Searching over the biaxial strain in the (0001) plane for a wanted in-plane stress in WMoTe2S2 (P-6m2)

The question is at what biaxial strain in the (0001) plane the in-plane stress of WMoTe2S2 (P-6m2) equals 2.9 GPa, give or take 0.3 GPa. Each run is an rVV10 calculation in the unnamed plane-wave code. Keep in mind that runs are restricted to -1.6, -0.8, +0.8 and +1.6 %.

We start at -1.6 % and get -3.2 GPa. We are too low at the moment. Since more stretching needs more tensile stress, -0.8 % is the sensible next step. It comes out at -1.5 GPa. The linear estimate from the last two runs is about +1.27 %. The closest available setting is +1.6 %, and it gives 2.8 GPa. That is within the tolerance, so the search stops here.